Which of 8 crystals of three elements reaches a band gap of 1.635 eV, within 0.100 eV? We answer this with PBE0 in VASP, calculating one candidate at a time. A prior relaxation with HSE06 provides the crystal structures for these calculations.

The mean atomic mass is available in advance for every candidate and appears in the table below.

| candidate | mean atomic mass (u) |
|---|---|
| InAgSe2 (I-42d) | 95 |
| Ag2MoO4 (spinel) | 54 |
| SiPbO4 (I-4) | 50 |
| Ba2MgO3 (P-3m1) | 58 |
| Zn2SiO4 (Cmmm) | 32 |
| CaTiO3 (I4/mcm) | 27 |
| NaAsSe2 (R3m) | 64 |
| SiGeO4 (I-4) | 27 |

This trend holds for crystals of three elements in earlier results: as the mean atomic mass gets higher, the band gap mostly gets smaller. It guides which candidate comes next.

First, we calculate Ba2MgO3 and obtain 4.217 eV.

To bring the value down, the next candidate is InAgSe2, with a higher mean atomic mass of 95 u. It gives 1.569 eV.

The result falls within the tolerance of the target, so this crystal is the one sought, found after two runs.